Which of 13 crystals that contain sodium has an effective hole mass of 1.3 mₑ, within 0.1 mₑ? I calculate the effective hole mass with HSE06 in VASP, one candidate at a time.

Earlier calculations give the minimum direct gap for each candidate, as listed here.

```
candidate             minimum direct gap (eV)
NaGaS2 (I-42d)                          3.843
CsNa2Sb (Heusler)                       1.333
NaTaO2 (P6_3/mmc)                       2.374
NaBeBi (P6_3/mmc)                       1.289
Na2AlGaS4 (I-4)                         4.324
Na2InH4BrO4 (P4/nmm)                    4.784
Na2BiSbO4 (C2)                          2.210
CsNa2As (Heusler)                       1.187
Na2InH4IO4 (P4/nmm)                     4.416
Na3P (ReO3 type)                        1.120
CsNa2P (Heusler)                        1.603
Na2InH4O4F (P4/nmm)                     5.133
NaInSe2 (I-42d)                         2.428
```

To pick candidates, I rely on what earlier results show for crystals that contain sodium: those with a larger minimum direct gap mostly have a larger effective hole mass. Starting with Na2InH4O4F, I find 4.3 mₑ. Since the value is too high, I move to Na3P, whose minimum direct gap is smaller at 1.120 eV. The result is 1.3 mₑ. That fits 1.3 mₑ within the tolerance, and the search ends after two runs.